## Determination of the pressure that yields a prescribed mean nearest-neighbour distance in HfTa2SiC2 (P-3m1)

At which pressure does the mean nearest-neighbour distance of HfTa2SiC2 (P-3m1) come to 2.2730 Å, within 0.0010 Å? This is determined below with vdW-DF-cx in SIESTA 5.4.2. The settings considered here are restricted to 0, 2.5, 5 and 10 GPa.

The search is begun at 2.5 GPa, where 2.2802 Å is found.

It is known that pressure usually brings the atoms closer together. With the current value too high, the calculation was therefore repeated at 10 GPa, which yielded 2.2612 Å.

From a straight line through the two most recent results, the target is expected at about 5.3 GPa. The run is made at 5 GPa, the nearest available setting, and gives 2.2736 Å.

This lies within the tolerance, and the search was concluded after three runs.